## Search over biaxial strain in the (0001) plane for the strain normal to the plane of LiNiO2 (R-3m)

This search looks for the biaxial strain in the (0001) plane that gives LiNiO2 (R-3m) a strain normal to the plane of −1.137 %, with a tolerance of 0.100 %. All runs use PBEsol in VASP. Runs are available only at -1.6, -0.8, +0.8 and +1.6 %.

The first run, at +0.8 %, gives −0.562 %. It is known that a crystal that is stretched in a plane usually gets thinner across it. The value so far being too high, +1.6 % was chosen next and gave −1.123 %. The value is close enough to the target, so no further run is needed. The search took two runs.